A crystal is sought among 8 crystals of space group Pa-3 whose minimum optical phonon frequency lies within 2.00 cm⁻¹ of 61.91 cm⁻¹. The candidates are calculated in turn with PET-OMat-S, run in UPET. Earlier calculations have already determined the bulk modulus of each candidate. These values are listed here.

| candidate | bulk modulus (GPa) |
|---|---|
| RuTe2 | 113 |
| SnO2 | 188 |
| GeO2 | 231 |
| RuSe2 | 140 |
| NiAs2 | 117 |
| PtAs2 | 139 |
| GaAs | 56 |
| RuS2 | 163 |

The choice is guided by a trend seen in earlier results for crystals of space group Pa-3: where the bulk modulus is higher, the minimum optical phonon frequency is mostly higher. The calculation for RuS2, the first candidate, gives a minimum optical phonon frequency of 153.84 cm⁻¹. Since the value exceeds the target, we turn to a crystal with a lower bulk modulus, GaAs (56 GPa). Its result is 61.92 cm⁻¹. This crystal is the one sought, and the search ends.